Among 8 crystals that contain chlorine, one is sought whose maximum zone-centre phonon frequency without LO shift equals 770 cm⁻¹ within 20 cm⁻¹. The candidates are calculated one after the other with SevenNet-l3i5 in SevenNet. Earlier calculations provide the mean nearest-neighbour distance for every candidate, as shown below.

```
candidate             mean nearest-neighbour distance (Å)
Cu2NCl (P4_2)                                       1.896
TiBrCl (P4/nmm)                                     2.802
BaSrNCl (R3m)                                       2.819
CsPbBrCl2 (P4/mmm)                                  3.135
TaBiN2Cl2 (Cmmm)                                    2.242
Mg4AsCl5 (P-62m)                                    2.533
CsKHCl (P4mm)                                       2.916
Na4CaTe2Cl2 (I4/mmm)                                2.840
```

Among crystals that contain chlorine, the maximum zone-centre phonon frequency without LO shift has in earlier results mostly fallen as the mean nearest-neighbour distance rises, and the search is guided accordingly.

For Mg4AsCl5, the first candidate, the calculation gives 325 cm⁻¹. The value is too low. Taking Cu2NCl next, whose mean nearest-neighbour distance is 1.896 Å and thus smaller, gives 780 cm⁻¹. The search is thus complete: this crystal meets the requirement within the tolerance.